Using PET-OMat-S in UPET, we search for the share of N replaced by P at which the transverse speed of sound of WN2 (P-6m2) equals 2.92 km/s within 0.06 km/s. Only the settings 0, 25, 50, 75 and 100 % are available for runs.

At 50 %, the first run gives 3.66 km/s. The value is too high, but a single run cannot tell which way to move. At 100 % we get 2.81 km/s. With the target between 50 % and 100 %, the next run is at 75 %, which gives 3.10 km/s. No setting meets the target. 75 % and 100 % are neighbours and bracket 2.92 km/s, yet both miss the tolerance. Closest: 100 %, at 2.81 km/s. Linear interpolation places the target near 91 %.